# Finding the biaxial strain in the (001) plane at which Al2Cu (antifluorite) reaches a target volume per atom

Using VASP 6.6.1 with PBEsol, we search for the biaxial strain in the (001) plane that gives Al2Cu (antifluorite) a volume per atom of 15.42 Å³, accepting any result within 0.06 Å³ of this value. Runs are available at -3, -1.5, 0, +1.5 and +3 % and at no other setting.

At 0 %, the starting point of the search, the result is 15.67 Å³. As the current result is too high and stretching a crystal usually gives it more volume, the search continues on the side this indicates, with -3 %. That run gives 15.15 Å³. Drawing a straight line through the two most recent results, we estimate that the target is reached near -1.4 %. We therefore run at -1.5 %, the closest available setting, and obtain 15.41 Å³. Since this falls inside the tolerance, the search ends, after three runs in total.